### Adjustment of the mean nearest-neighbour distance of SiGe2Sn (I-42d) by biaxial strain in the (001) plane

At which biaxial strain in the (001) plane does the mean nearest-neighbour distance of SiGe2Sn (I-42d) come to 2.450 Å, to within 0.003 Å? Calculations with PBEsol in VASP are used to answer this. Calculations are available only at the following settings: -3, -1.5, 0, +1.5 and +3 %.

A first calculation at 0 % returns 2.463 Å. So far the result is too high. It is known that stretching a crystal usually moves its atoms apart. The search therefore moves to −3 %, which yields 2.436 Å.

The straight line defined by the last two runs meets the target at approximately −1.4 %. The next run is therefore made at −1.5 %, the nearest available setting, giving 2.449 Å. The result is within the tolerance, so no further run is needed. In total, three runs were made.